The biaxial strain in the (001) plane is sought at which La2Se2O (P2_1/c) has a density of 6.20 g/cm³, to within 0.01 g/cm³. The density is calculated with PET-MAD-S 1.6 using UPET 0.3.1. Runs can be performed at -1.6, -0.8, 0, +0.8 and +1.6 %, and at no other setting.

Run 1 is made at +0.8 % and gives 6.05 g/cm³.

It is known that stretching a crystal usually lowers its density. As the value was too low, the search moved to −0.8 %, and the result was 6.15 g/cm³.

The linear estimate from the last two runs is about −1.60 %. The run is made at −1.6 %, the nearest available setting, and gives 6.21 g/cm³.

The deviation from the target is within the tolerance. The search therefore ends.